How to search crystals of space group P-3m1 for a target lattice thermal conductivity at 300 K

Our goal is a crystal with a lattice thermal conductivity at 300 K of 6.60 W/(m K), within 0.30 W/(m K), chosen from 13 crystals of space group P-3m1. The calculations use PET-MAD-S 1.6 in UPET, and we run them for one candidate at a time. The table below lists the mean atomic mass of each candidate, which is already known:

| candidate | mean atomic mass (u) |
|---|---|
| CaMg2Sb2 | 66 |
| MgZn2O3 | 34 |
| Li2HfN2 | 44 |
| GaInAg2O4 | 58 |
| MgCd2O3 | 50 |
| Sc2AlN3 | 26 |
| BaMg2Bi2 | 121 |
| Ba3TiSn2O9 | 56 |
| CaZn2N2 | 40 |
| Sr3SeS2 | 68 |
| CaZn2P2 | 47 |
| SrMg2N2 | 33 |
| BaCd2As2 | 102 |

Earlier results for crystals of space group P-3m1 show that those with a higher mean atomic mass mostly have a lower lattice thermal conductivity at 300 K. We can use this to guide our choice among the candidates.

We start with Li2HfN2, whose lattice thermal conductivity at 300 K comes out as 13.05 W/(m K).

Since the value exceeds the target, the next candidate should have a higher mean atomic mass. The calculation for Sr3SeS2, whose mean atomic mass is 68 u, gives 6.45 W/(m K).

This falls within the tolerance, so the search is complete after two runs, and this crystal is our answer.